Finding the pressure that gives H11C23S2O2F5 (P-1) the wanted band gap

The aim is to find the pressure at which H11C23S2O2F5 (P-1) reaches a band gap of 1.55 eV, to within 0.01 eV. We use LDA calculations, run in VASP 6.6.1. The geometries come from an earlier relaxation with rVV10. The workflow supports runs at 0, 0.5, 1, 1.5 and 2 GPa and at no other settings.

The first run, at 0 GPa, gives 1.57 eV. A first run at the outermost setting gave a value that was too high. The only way to go from there is toward the other end, so we tried 0.5 GPa next and got 1.55 eV. With that, the result is within the tolerance and the search is done.